# Tuning the density of MgCo6Si3Ge3 (P-6m2) by pressure

At which pressure does the density of MgCo6Si3Ge3 (P-6m2) come to 7.39 g/cm³, within 0.02 g/cm³? We answer this with calculations using PET-OMAD-S in UPET. The setup permits runs at 0, 1.5, 3 and 6 GPa. No intermediate or further settings enter the calculation.

The first run, at 0 GPa, gives 7.19 g/cm³. The current value is too low. Since pressure raises the density, the search moves to 3 GPa, which gives 7.31 g/cm³. From a linear estimate through the last two points, the target lies at about 5.0 GPa. At the nearest setting, 6 GPa, we find 7.43 g/cm³. No setting meets the tolerance. The results for 3 GPa and 6 GPa, which are neighbours, bracket the target of 7.39 g/cm³. We report 6 GPa, with 7.43 g/cm³, as the closest, and linear interpolation places the target near 5.0 GPa.

Below we list the runs described so far, one row per run, in order of execution.

```
pressure (GPa),density (g/cm³)
0,7.19
3,7.31
6,7.43
```